To find a band gap of 5.43 eV, within 0.20 eV, among 12 crystals of three elements, we calculate the band gap of single candidates in turn, with SCAN in VASP 6.6.1. Before these calculations, the structures were relaxed with a different method, PBE.

We start from the mean atomic mass of the candidates, known in advance and given in the following table.

\begin{tabular}{lr}
\hline
candidate & mean atomic mass (u) \\
\hline
CaCO3 (Pnma) & 20 \\
VIrO3 (R3c) & 58 \\
MnFePt2 (P4/mmm) & 125 \\
TaNbTe5 (Pm) & 130 \\
MnHgSe2 (R3m) & 103 \\
TiFeO3 (R3c) & 30 \\
Lu2Si2O7 (C2/m) & 47 \\
ZrHfO4 (P4/mmm) & 56 \\
GaIn3As4 (Amm2) & 89 \\
ZrGeO4 (I4\_1/a) & 38 \\
InAlN2 (P4/mmm) & 42 \\
LiNiSi2 (Cmcm) & 30 \\
\hline
\end{tabular}

For crystals of three elements, earlier results suggest that mean atomic mass and band gap mostly move in opposite directions. A candidate with a higher mean atomic mass is therefore likely to have a smaller band gap, and we choose accordingly.

The first candidate is VIrO3, and its band gap comes out as 0.97 eV. This is too low, so we turn to a crystal with a lower mean atomic mass: CaCO3, whose mean atomic mass is 20 u. It gives 5.37 eV. The result for CaCO3, 5.37 eV, meets the target. Two runs were needed in all.